Calculations with r2SCAN in GPAW are used to find the share of Sn replaced by Si at which the lattice parameter a of SnC (zinc blende) is 4.5169 Å, within 0.0300 Å. Calculations can be carried out only at 0, 25, 50, 75 and 100 %.

At 25 %, the first calculation yields 4.8631 Å.

The value exceeds the target. Since one run does not indicate the direction of change, a second calculation is made at 50 %. It gives 4.6948 Å.

A straight line through the last two runs reaches the target at about 76 %. The nearest available setting, 75 %, gives 4.5299 Å.

This meets the target: at 75 % the value is 4.5299 Å, after three runs in total.